**Finding the biaxial strain in the (111) plane at which GdBi (rock salt) has the desired mean nearest-neighbour distance**

This search concerns GdBi (rock salt): which biaxial strain in the (111) plane brings its mean nearest-neighbour distance to 3.217 Å, within 0.002 Å? Each run is a calculation with PET-OMat-S in UPET. Only the settings -1.6, -0.8, 0, +0.8 and +1.6 % are available for runs.

The initial run at -1.6 % gives a value of 3.194 Å. The value obtained is too low. Physically, stretching a crystal usually moves its atoms apart. The search accordingly proceeds to 0 %, with a result of 3.210 Å.

A linear estimate through the two latest runs gives about +0.70 %. The run at the nearest setting, +0.8 %, yields 3.217 Å. The result lies within the tolerance of the target value, so the search is complete after three runs.